Candidates are calculated one after another until one has a density of states near the Fermi level of 0.44 states/eV per atom, within 0.03 states/eV per atom. The pool holds 10 films with (010) faces. The method is rev-vdW-DF2 in CP2K 2026.2. Each candidate has a mean nearest-neighbour distance from earlier calculations. These values are collected in the table.

```
candidate,crystal structure,film,mean nearest-neighbour distance (Å)
Pt2SiGe(010),Pmc2_1,6.0 Å,2.386
TaNb3Ru4(010),–,"12 Å, Nb at the surface",2.641
Ti5Ni3Pt2(010),–,"10 Å, Pt at the surface",2.486
TaNb2Ru4W(010),–,"12 Å, W at the surface",2.608
TiNi(010),–,"10 Å, Ni at the surface",2.456
HfTiN2(010),Pmmn,8.8 Å,2.115
Ti5Co2Ni3(010),–,"10 Å, Co at the surface",2.425
Ti5Ni3Pd2(010),–,"10 Å, Pd at the surface",2.487
ZrTi2N3(010),Immm,8.8 Å,2.094
NiSi2AsP2(010),–,"11 Å, As at the surface",2.286
```

Among films with (010) faces, a larger mean nearest-neighbour distance mostly goes with a higher density of states near the Fermi level. This rule comes from earlier results. It is used to pick the next candidate. The calculation for TiNi(010) comes first. Its density of states near the Fermi level is 1.03 states/eV per atom. This is above the target. The next candidate should have a smaller mean nearest-neighbour distance. The choice is HfTiN2(010) (2.115 Å), which gives 0.44 states/eV per atom. With this result the search is complete after two runs. This crystal is the answer.